Finding the pressure that gives ReWSe2S2 (P-6m2) a target lattice parameter a

At which pressure does the lattice parameter a of ReWSe2S2 (P-6m2) reach 3.21 Å, within 0.01 Å? We answer this with PBE+D3(BJ) calculations in VASP. The choice of setting is limited to 0, 2, 4 and 6 GPa.

The search begins at 0 GPa, which gives 3.27 Å.

The current result is too high. It is known that pressure usually shortens the lattice parameters. This points to 4 GPa, which gives 3.21 Å.

The target is met within the tolerance, and the search is complete.